Finding the biaxial strain in the (0001) plane at which Mg2ZnO3 (P-3m1) reaches a target minimum direct gap

Our aim is to find the biaxial strain in the (0001) plane at which Mg2ZnO3 (P-3m1) has a minimum direct gap of 3.14 eV, within 0.02 eV. To this end we carry out a series of PBEsol calculations in FLEUR MaX-R8.1. Before these calculations were made, the crystal structures had been relaxed with a different method, r2SCAN. Here the choice is limited: a run can be performed at -2.4, -1.2, 0, +1.2 and +2.4 %, and at no other setting.

The search opens with a run at 0 %, which gives 2.99 eV. The value is below the target, but from one run alone we cannot tell in which direction to go. A second run at +2.4 % gives 2.80 eV. The straight line through the two most recent runs crosses the target at about −1.9 %. Taking the closest available setting, −2.4 %, we find 3.15 eV. This meets the target of 3.14 eV within the tolerance, which brings the search to an end.